Here's a search for the biaxial strain in the (0001) plane at which MgTiBi2O6 (R3) has a density of 8.010 g/cm³ (tolerance 0.020 g/cm³). All runs are LDA, done in VASP 6.6.1. We can only run at -1.6, -0.8, 0, +0.8 and +1.6 %, which means the closest match among those is the best we can report.

The first run, at 0 %, gives 8.104 g/cm³. The current value is too high, and stretching a crystal usually lowers its density. That makes +1.6 % the sensible next step. It gave 7.941 g/cm³. A straight-line fit to the last two runs points to about +0.92 %. The nearest setting is +0.8 %, with a result of 8.023 g/cm³. Good enough, as it's inside the tolerance, and the search ends there.